For TaIrGe (half-Heusler), the biaxial strain in the (110) plane is varied until the density comes within 0.03 g/cm³ of 13.94 g/cm³, with each setting calculated in VASP at the SCAN+rVV10 level. Only the settings -2, -1, 0, +1 and +2 % are available for runs.

The first run is made at 0 % and gives 14.25 g/cm³. The value obtained so far is too high. Since stretching a crystal usually lowers its density, the next run is made with +2 %, which gives 13.94 g/cm³. The search therefore ends, the target of 13.94 g/cm³ having been reached within the tolerance after two runs.